One candidate at a time, the band gap of 12 crystals that contain phosphorus is calculated with PBE+D3(BJ) in GPAW until one comes to 0.60 eV within 0.06 eV. All structures were relaxed with PBEsol before these calculations. The mean atomic mass of each candidate is already known and is listed below.

```
candidate     structure  mean atomic mass (u)
GaIn3As2P2         Amm2                    78
AlInP2              R3m                    51
Ga3As2P            P3m1                    65
SrZn2SbP           P3m1                    74
Al3Ga3AsP5           Cm                    43
Cu3Hg3P4          P-43m                    92
Ga4In4SbAs6P         Pm                    84
Al4SbAs2P          Pmm2                    51
Al8AsP7              Cm                    32
Al2SbP             P3m1                    52
GaAlP2               Cm                    40
Ga4In2AsP5           Cm                    62
```

For crystals that contain phosphorus, earlier data link a higher mean atomic mass to a smaller band gap in most cases, and this steers the selection.

A first calculation, for Al3Ga3AsP5, gives 1.47 eV. Above target. Next is SrZn2SbP, whose mean atomic mass is higher, at 74 u. It returns 0.00 eV. The straight line through the two latest results meets the target at a mean atomic mass near 61 u. The next candidate, Ga4In2AsP5 (62 u), returns 0.61 eV. The search ends with this crystal, which meets the target after three runs.